Calculations with PBE in VASP are used to determine the biaxial strain in the (110) plane at which Cd3Pb3Se4S2 (P4mm) reaches a strain normal to the plane of -0.584 %, allowing a deviation of 0.060 %. Calculations are available only at -1.6, -0.8, +0.8 and +1.6 %, so the answer can be given only in terms of these settings.

The search begins at -0.8 %, where the calculation yields 0.326 %.
It is established that a crystal that is stretched in a plane usually gets thinner across it. As the value found up to this point is too high, the search continued at +0.8 %, where the calculation gave -0.299 %.
A linear estimate based on the last two runs puts the target near +1.53 %. Since the closest setting available is +1.6 %, the run is made there, with a result of -0.554 %.
The result is thus within the tolerance, which concludes the search after three runs.